The strain along [001] under uniaxial stress at which the transverse strain of AlCoNiPt (Pmmm) reaches 0.9 %, within 0.1 %, was sought by calculations at the EAM level with LAMMPS 22 Jul 2025. No runs can be carried out except at -2, -1, +1 and +2 %.

At −1 %, a value of 0.4 % was obtained in the first run.

So far the result is too low. It is known that a crystal that is stretched in one direction usually shrinks across it. Accordingly, −2 % is chosen as the next setting, and 0.9 % is obtained.

The tolerance is met, and the search is concluded with two runs in total.